# Finding a crystal with a target volume per atom among crystals that contain oxygen

I looked for a crystal among 12 crystals that contain oxygen whose volume per atom is 9.6 Å³ to within 0.3 Å³, computing one at a time with PBEsol in Quantum ESPRESSO 7.5.

The table gives the mean atomic mass, known beforehand for all candidates.

```
candidate   structure  mean atomic mass (u)
Nb2O5            Cmmm                  38.0
GaInO2            R3m                  54.1
In3Cu5O4           C2                  60.5
LaTaO4          P-4m2                  64.0
Ag3IO           Pm-3m                  93.3
Ti3SiO8           R-3                  25.0
Li2Mn3CoO8        R3m                  26.1
SrTi2PbO6        I4mm                  48.7
LaScZnO4         I4mm                  44.7
HfTiWMoO8          Pm                  52.8
ZrHfNb2O8        Pmm2                  48.6
Ba3Mn2RhO9        R3m                  51.3
```

Earlier results for crystals that contain oxygen show that a higher mean atomic mass mostly goes with a larger volume per atom, which guides the choice here.

1. Starting with LaScZnO4: 12.5 Å³.
2. Too high. A lower mean atomic mass should help, so Li2Mn3CoO8 (26.1 u) comes next and yields 9.4 Å³.

That is the one, so no further candidates need to be checked.